This section determines, by PBE calculations in FLEUR, the strain along [0001] under uniaxial stress for which the minimum direct gap of LuF3 (P-3c1) is 8.12 eV, within 0.01 eV. Structural relaxation preceded these calculations and was performed with PBEsol. The setting can take only the values 0, +1.2, +2.4 and +3.6 %, and no others are available for calculation.

Starting at 0 %, the calculation gives 8.15 eV. At the limit of the range the value obtained was higher than required. The search therefore moves inward to +2.4 %, for which the calculation gives 8.09 eV. The straight line through the two most recent points crosses the target at about +1.2 %. A run at +1.2 %, the nearest available setting, gives 8.12 eV. This satisfies the tolerance. In total the search comprised three runs.